# Which of the crystals of two elements has the wanted longitudinal speed of sound

Out of 10 crystals of two elements, we want the one with a longitudinal speed of sound of 4.603 km/s, within 0.100 km/s. Calculations use optB88-vdW in SIESTA and treat one candidate at a time. The table below lists the volume per atom for each candidate, taken from earlier calculations.

| candidate | volume per atom (Å³) |
|---|---|
| GaN (zinc blende) | 11.87 |
| HgF2 (fluorite) | 14.73 |
| NaBr (rock salt) | 26.69 |
| CoSi2 (fluorite) | 13.10 |
| CdF2 (fluorite) | 13.57 |
| TiO2 (P4_2/mnm) | 10.61 |
| Mg2Sn (antifluorite) | 26.28 |
| LaIn (CsCl type) | 31.02 |
| IrO2 (Pa-3) | 9.90 |
| FeCo (CsCl type) | 11.51 |

What we know from crystals of two elements is that a larger volume per atom tends to come with a lower longitudinal speed of sound. The choice of candidates follows from this.

Starting with FeCo, we find a longitudinal speed of sound of 5.852 km/s. The value exceeds the target. Next is HgF2, with a larger volume per atom, namely 14.73 Å³. The calculation gives 3.437 km/s. Fitting a straight line to the last two results points to a volume per atom of about 13.18 Å³. The nearest candidate left is CoSi2 with 13.10 Å³, and we find 7.057 km/s. A straight line through the last two results puts the target at a volume per atom of about 14.20 Å³. Of the crystals left, CdF2 comes nearest (13.57 Å³), and it gives 4.636 km/s. The search ends here, since this is the crystal we wanted.